The question here is which of 8 films with (110) faces has an ionisation energy of 4.983 eV, within 0.020 eV. The ionisation energy is calculated for one candidate at a time with PBE+D4 in CP2K. Before these calculations, the crystal structures had been relaxed with a different method, PBEsol.

For each candidate, the band gap is known from previous calculations. The values are as follows.

| candidate | crystal structure | film | band gap (eV) |
|---|---|---|---|
| InP(110) | zinc blende | 14.5 Å | 1.082 |
| NaCl(110) | rock salt | 21.8 Å | 4.362 |
| InAs(110) | zinc blende | 10.8 Å | 0.672 |
| ZnCdTe2(110) | I-42d | 8.9 Å | 1.716 |
| AlSb(110) | zinc blende | 17.4 Å | 0.657 |
| GaP(110) | zinc blende | 15.4 Å | 1.104 |
| AlCuTe2(110) | I-42d | 8.5 Å | 0.856 |
| GaB2As3(110) | Cmc2_1 | 5.4 Å | 0.734 |

Since, among films with (110) faces, the ionisation energy has mostly been higher where the band gap is larger, the workflow takes this into account when choosing the next candidate.

Starting the search, InAs(110) is calculated first and gives 4.833 eV. The result falls short of the target, so the search moves to InP(110), whose band gap of 1.082 eV is larger. It gives 5.290 eV. Following a straight line through the previous two results, the target should lie at a band gap near 0.807 eV. Of the crystals not yet calculated, AlCuTe2(110) (0.856 eV) is closest, giving 4.981 eV. With this value the crystal meets the requirement, and no further candidates need to be calculated.